**A target minimum direct gap among crystals that contain aluminium**

Question: which of 14 crystals that contain aluminium has a minimum direct gap of 1.08 eV, within 0.10 eV? The minimum direct gap is calculated with PBE in ABINIT, one candidate at a time. Earlier calculations give the volume per atom of each candidate:

```
candidate,volume per atom (Å³)
GaAlAs2 (P-4m2),23.64
NaAlH4 (I4_1/a),11.71
MgAlInO4 (R3m),11.52
Al3Sb2P (I-4m2),26.72
AlAgS2 (I-42d),21.68
VAlO4 (I-4m2),10.45
Cs2Al2SO3 (R-3m),20.95
Ba2TaAlO6 (P4/mmm),13.15
AlGa2AsP2 (Imm2),21.78
AlInAs2 (P-4m2),26.31
ScAl5N6 (R3),11.21
ScAl3N4 (Pm-3m),9.36
AlIn2P3 (P3m1),24.52
YScAl2O6 (P-3m1),11.26
```

Since earlier results for crystals that contain aluminium mostly pair a larger volume per atom with a smaller minimum direct gap, the search is guided by the volume per atom.

AlAgS2 is calculated first and gives 1.86 eV.

To lower the result, the next crystal has a larger volume per atom: AlIn2P3, 24.52 Å³, giving 1.04 eV.

The search is over: this is the crystal sought. Total: two runs.